## Screening crystals that contain calcium by elastic constant C11

Among 8 crystals that contain calcium, one with an elastic constant C11 of 124 GPa, within 10 GPa, was sought. Candidates were calculated one after another with r2SCAN in the unnamed code.

The table below records the formation energy of each candidate, taken from earlier calculations.

| candidate | formation energy (eV/atom) |
|---|---|
| Ca6SiSnN2 (Fm-3m) | -0.845 |
| Ca3GeP (Pm-3m) | -0.685 |
| Ca2Ti2O5 (P4/mmm) | -3.147 |
| CaGeO3 (cubic perovskite) | -2.423 |
| CaSn2PbO6 (P4/mmm) | -1.938 |
| Ca3SnO (Pm-3m) | -1.807 |
| CaMnF6 (Fm-3m) | -3.287 |
| BaCa3Sb2O (I4mm) | -1.870 |

Earlier results for crystals that contain calcium showed that those with a higher formation energy mostly had a lower elastic constant C11. This trend guided the choice of candidates.

First, Ca2Ti2O5 was calculated. Its elastic constant C11 came out as 335 GPa. The result lay above the target. The next candidate, Ca3SnO, had a higher formation energy (-1.807 eV/atom) and gave 121 GPa. It matched 124 GPa within the tolerance, which identified it as the crystal looked for. The search took two runs.